### A search of films with (100) faces that contain oxygen for a specified electron affinity

We sought, among 11 films with (100) faces that contain oxygen, a crystal with an electron affinity of 4.190 eV to within 0.100 eV. Candidates were calculated one after another with PBE using Quantum ESPRESSO.

The following table gives the band gap of the candidates, taken from earlier calculations.

| candidate | crystal structure | film | band gap (eV) |
|---|---|---|---|
| CaLaAlO4(100) | I4mm | 3.7 Å | 3.043 |
| Hf2SO3(100) | – | 10 Å, S at the surface | 2.070 |
| Sr2ZrHfO6(100) | I4/m | 11.6 Å | 3.846 |
| Zn2CdO3(100) | C2 | 15.3 Å | 0.573 |
| Na2BiSbO4(100) | C2 | 8.8 Å | 1.820 |
| BaLaGaO4(100) | I4mm | 7.9 Å | 2.156 |
| Zr2SiSnO8(100) | I-4m2 | 10.2 Å | 2.542 |
| CsLiTeO4(100) | I-4 | 12.1 Å | 2.749 |
| MgSb2O6(100) | P4_2/mnm | 9.5 Å | 1.554 |
| ZrO2(100) | I4_1/amd | 4.0 Å | 4.027 |
| TiO2(100) | Pbcn | 4.6 Å | 3.087 |

For films with (100) faces that contain oxygen, earlier results indicate that the electron affinity is mostly smaller where the band gap is larger. The search made use of this relation.

We began with CaLaAlO4(100), for which the electron affinity is 1.601 eV. To raise the result, we selected a crystal with a smaller band gap: MgSb2O6(100), at 1.554 eV. Its calculation yields 6.579 eV. Linear estimation from the two most recent results points to a band gap of about 2.269 eV. Among the remaining crystals, BaLaGaO4(100), with 2.156 eV, is closest and gave 2.259 eV. A straight line through the two most recent results meets the target at a band gap near 1.887 eV. The nearest remaining candidate, Na2BiSbO4(100) with 1.820 eV, gives 3.747 eV. With the target set at 4.190 eV, the search did not yield a matching crystal. The rule applied throughout, together with the results obtained, constrains the band gap of the wanted crystal to lie between 1.554 eV and 1.820 eV. None of the candidates not yet examined falls in this window, and the best approximation remains Na2BiSbO4(100), with 3.747 eV.